**A target ionisation energy among films with (110) faces**

To find which of 14 films with (110) faces reaches an ionisation energy of 8.4 eV within 0.2 eV, calculations with HSE06 in VASP are made candidate by candidate. All structures had first been relaxed with r2SCAN.

For each candidate, earlier calculations give the band gap shown in the table.

| candidate | crystal structure | film | band gap (eV) |
|---|---|---|---|
| InAs(110) | zinc blende | 10.8 Å | 1.26 |
| YN(110) | rock salt | 8.6 Å | 0.74 |
| PbO2(110) | rutile | 7.1 Å | 1.34 |
| TiO2(110) | rutile | 9.8 Å | 2.82 |
| CuBr(110) | zinc blende | 8.1 Å | 2.89 |
| InSb(110) | zinc blende | 13.9 Å | 1.10 |
| MgZnO2(110) | P4/mmm | 12.7 Å | 2.94 |
| AlN(110) | zinc blende | 9.3 Å | 3.90 |
| Rb2NaCoF6(110) | Fm-3m | 6.1 Å | 3.98 |
| GaN(110) | rock salt | 13.4 Å | 1.04 |
| CdPb4Te5(110) | I4/m | 21.2 Å | 1.00 |
| GaSb(110) | zinc blende | 11.0 Å | 1.13 |
| Mg2Si(110) | antifluorite | 6.7 Å | 0.29 |
| TiRhAs(110) | half-Heusler | 4.1 Å | 0.95 |

For films with (110) faces, earlier results indicate that the ionisation energy is mostly higher where the band gap is larger. The search uses this as a guide.

1. First comes YN(110), with an ionisation energy of 3.0 eV.
2. Next, because the value is too low, comes Rb2NaCoF6(110), whose band gap of 3.98 eV is larger. Its result is 8.4 eV.

The crystal thus meets the target within the tolerance, and the search ended.